We search for the biaxial strain in the (001) plane that gives WMo6 (Fmmm) a mean nearest-neighbour distance of 2.718 Å within 0.001 Å. The mean nearest-neighbour distance is calculated with EAM in LAMMPS. Only the settings 0, +0.75, +1.5 and +2.25 % are available for calculation.

Run 1 is at +1.5 % and gives 2.721 Å. The result is above the target. A second run at +2.25 % is needed to find the direction. It gives 2.716 Å. The search ends without a setting that meets the tolerance. The two neighbouring settings +1.5 % and +2.25 % bracket the target of 2.718 Å. Their results both lie outside the tolerance. The closest result is 2.716 Å, obtained with +2.25 %. Interpolating linearly between them gives about +1.95 %.